This entry documents a search among 8 crystals of space group I4/m for a density of 6.464 g/cm³ (tolerance 0.090 g/cm³), evaluating candidates individually with PBE in the unnamed plane-wave code. For every candidate, the mean atomic mass is available in advance, as shown here.

```
candidate  mean atomic mass (u)
Ca2TiRuO6                    33
Sr2TiSnO6                    44
Sr2HfSnO6                    57
Y2ScTiO6                     37
Fe4Co                        56
Sr2ZrSnO6                    48
In2Te5                      124
VO2                          28
```

For crystals of space group I4/m, earlier results indicate that mean atomic mass and density mostly rise together. Candidates with a higher mean atomic mass are therefore expected to have a higher density.

Y2ScTiO6 is taken first. Its density comes out as 5.059 g/cm³. Too low, so the search moves to a higher mean atomic mass. Fe4Co, with 56 u, gives 8.105 g/cm³. To bring the result down, a crystal with a lower mean atomic mass is chosen, namely Sr2TiSnO6 at 44 u, and it yields 5.624 g/cm³. A straight line through the last two results puts the target at a mean atomic mass of about 48 u. Of the remaining candidates, Sr2ZrSnO6 comes nearest (48 u) and gives 5.734 g/cm³. The search ended without a match. Taken together, the results so far and the search rule place the wanted crystal at a mean atomic mass between 48 u and 56 u, but none of the untried candidates falls in that range. The closest result was that of Sr2ZrSnO6, at 5.734 g/cm³.